Which of 15 crystals that contain aluminium has a shear modulus of 121.34 GPa, within 4.00 GPa? The shear modulus is calculated with PBE in Quantum ESPRESSO, one candidate at a time.

Values of volume per atom from prior calculations are available for all candidates:

| candidate | structure | volume per atom (Å³) |
|---|---|---|
| Al2Pd | antifluorite | 17.49 |
| AlGaAg2O4 | P-3m1 | 11.95 |
| AlIn2AsP2 | P3m1 | 25.46 |
| Al4Ga2SbAs4P | C222 | 24.13 |
| LaSc2AlN4 | P2/m | 12.91 |
| Al4Sb3As | P-43m | 28.38 |
| YAlO3 | cubic perovskite | 10.27 |
| Al2MoO6 | P4_2/mnm | 9.83 |
| AlGa2AsP2 | P3m1 | 21.79 |
| AlN | zinc blende | 10.67 |
| Sc2AlN3 | P-3m1 | 10.49 |
| ScAl5N6 | R3 | 11.22 |
| YAlIn2N4 | P3m1 | 15.22 |
| Mg3Al | Cu3Au type | 21.00 |
| Ba2TaAlO6 | P4/mmm | 13.23 |

Previous calculations on crystals that contain aluminium show a tendency for the shear modulus to be lower when the volume per atom is larger, and this informs the selection.

1. The search begins with LaSc2AlN4. Its shear modulus is calculated as 88.31 GPa.
2. The result falls short of the target, so the search turns to a smaller volume per atom. With Al2MoO6, whose volume per atom is 9.83 Å³, the value is 124.83 GPa.

With the target at 121.34 GPa, this result is close enough, and the search concludes with this crystal.